Question: at what pressure does the lattice parameter a of HfTiO4 (I-4m2) reach 3.8030 Å, within 0.0030 Å? I answered this with LDA calculations in Quantum ESPRESSO. Only 0, 5, 10 and 20 GPa can be run, and nothing in between.

A first run at 10 GPa yields 3.8224 Å. Current result: too high. Pressure usually shortens the lattice parameters, so the correction points one way, and 20 GPa is the next run. It gives 3.8026 Å. This meets the target within the tolerance. Total: two runs.